Substitution energy across gallium-doped crystals: locating a match

One candidate at a time, SevenNet-0+D3(BJ) calculations in SevenNet give the substitution energy of 11 gallium-doped crystals until one reaches 1.723 eV, within 0.100 eV.

The distance to the site's neighbours of every candidate is known from earlier calculations and listed below.

| candidate | crystal structure | defect | mean distance to neighbours (Å) |
|---|---|---|---|
| HfSn3SeS7 | R3m | Ga-doped, cell of 48 atoms | 2.5057 |
| Sn2SeS3 | P3m1 | Ga-doped, +1% biaxial strain in the (0001) plane, cell of 24 atoms | 2.5262 |
| TiSn2Se3S3 | P3m1 | Ga-doped, cell of 36 atoms | 2.5511 |
| NaYC2O6 | C2 | Ga-doped, cell of 30 atoms | 1.7765 |
| Zn2CdHgS4 | P3m1 | Ga-doped, cell of 32 atoms | 2.3483 |
| Sn3N4 | P31c | Ga-doped, cell of 28 atoms | 1.9422 |
| ZrSnSe4 | P-3m1 | Ga-doped, cell of 24 atoms | 2.6147 |
| SiSn | zinc blende | Ga-doped, cell of 32 atoms | 2.4339 |
| Na7Al3O8 | P-1 | Ga-doped, cell of 36 atoms | 1.8717 |
| SnS2 | CdI2 type | Ga-doped, cell of 27 atoms | 2.4970 |
| SiC | I-4m2 | Ga-doped, −1.2% biaxial strain in the (001) plane, cell of 32 atoms | 1.9858 |

For gallium-doped crystals, a larger distance to the site's neighbours has mostly come with a lower substitution energy in earlier results, and the choice uses this.

1. The first candidate is Ga-doped Zn2CdHgS4. Its substitution energy comes out as 0.181 eV.
2. To bring the value up, the next candidate has a smaller distance to the site's neighbours: Ga-doped Na7Al3O8 (1.8717 Å). It returns 2.842 eV.
3. Linear estimate from the last two results: a distance to the site's neighbours near 2.0721 Å. Of the remaining candidates, Ga-doped SiC, at 1.9858 Å, comes nearest. Result: 1.757 eV.

That matches 1.723 eV within the tolerance, so this is the crystal.